Target: a lattice parameter c of 4.358 Å for HfN (rock salt), within 0.010 Å. Setting: share of Hf replaced by Ti. Method: PET-MAD-S 1.6 in UPET 0.3.1. The available settings are limited to 0, 33.3, 66.7 and 100 %.

We start at 100 %, which gives 4.242 Å. Run one used an extreme setting, and its value was too low. That leaves settings on one side only, and 66.7 % comes next, giving 4.359 Å. This result is within tolerance, and the search is done.